The task was to find which of 13 crystals of space group P3m1 that contain carbon had an elastic constant C11 of 389.25 GPa, within 20.00 GPa. The elastic constant C11 was calculated with MACE-MPA-0 in MACE for one candidate at a time. Earlier calculations had given the formation energy for every candidate. The values were as follows.

| candidate | formation energy (eV/atom) |
|---|---|
| Si4SnC5 | 0.0129 |
| HfTi2CN2 | -1.5079 |
| AlWMoC | -0.0647 |
| NbWC | -0.2962 |
| Ge3Sn2C | 0.3766 |
| Ti2NbCN2 | -1.3032 |
| GePbC | 0.8534 |
| Zr2HfCN2 | -1.5281 |
| Si11C | 0.1531 |
| Si5GeSnC5 | 0.1539 |
| SiPbC2 | 0.7912 |
| TaNbC | -0.5845 |
| Ti2NbSiC4 | -0.0701 |

The choice of the next candidate followed earlier results for crystals of space group P3m1 that contain carbon, in which a higher formation energy was mostly accompanied by a lower elastic constant C11. First, Si11C was calculated, giving an elastic constant C11 of 155.16 GPa. That was too low, so a crystal with a lower formation energy came next: Ti2NbCN2, whose formation energy was -1.3032 eV/atom. It gave 480.36 GPa. With the result too high, we chose TaNbC, whose formation energy of -0.5845 eV/atom was higher. Its calculation gave 438.55 GPa. Since the value was too high, the next candidate had a higher formation energy. This was NbWC, with a formation energy of -0.2962 eV/atom, and it gave 385.84 GPa. This was the crystal in question, found after four runs.